Target: a band gap of 1.110 eV (within 0.009 eV) for MgCdC2S6 (R-3). The biaxial strain in the (0001) plane is varied and each setting is calculated with r2SCAN in VASP. The answer is limited to the computed settings, which are -0.5, 0, +0.5 and +1 %.

The first run, at 0 %, gives 1.132 eV. Since the result exceeds the target and a single run cannot show the direction, +0.5 % is tried next. The result is 1.173 eV. Drawing a straight line through the last two runs puts the target near -0.27 %. The closest available setting is -0.5 %, which gives 1.085 eV. The search ends without a setting that satisfies the tolerance. The results for the neighbours -0.5 % and 0 % lie on either side of 1.110 eV. The better of the two is 0 %, at 1.132 eV. Linear interpolation between them suggests a setting of about -0.23 %.

The table below gives every run in the order it was made.

| strain (%) | band gap (eV) |
|---|---|
| 0 | 1.132 |
| 0.5 | 1.173 |
| -0.5 | 1.085 |